Question: which biaxial strain in the (0001) plane gives CuPb4Se4S4 (R3m) a density of 6.518 g/cm³, within 0.010 g/cm³? It is answered by runs with PET-MAD-S 1.6 in UPET 0.3.1. At settings other than -1.2, 0, +1.2 and +2.4 %, no runs are possible.

A first calculation at 0 % yields 6.425 g/cm³.

Next step: -1.2 %, chosen because the value is too low and stretching a crystal usually lowers its density. This run gives 6.518 g/cm³. That result is close enough to the target of 6.518 g/cm³, and the search stops after two runs.